At what pressure does the minimum optical phonon frequency of CoSi2 (fluorite) reach 367.38 cm⁻¹, within 3.00 cm⁻¹? We answer this with MACE-MPA-0 calculations in MACE. Only a fixed set of settings can be run: 0, 5, 10, 15 and 20 GPa.

The first try is at 15 GPa, and it gives 354.87 cm⁻¹. That is too low. One run does not tell us which way to go, so we try a second setting, 5 GPa. It gives 328.23 cm⁻¹. A straight line through the last two runs reaches the target at about 19.7 GPa. The nearest available setting is 20 GPa. It gives 367.88 cm⁻¹. Good, that is within the tolerance. No more runs are needed.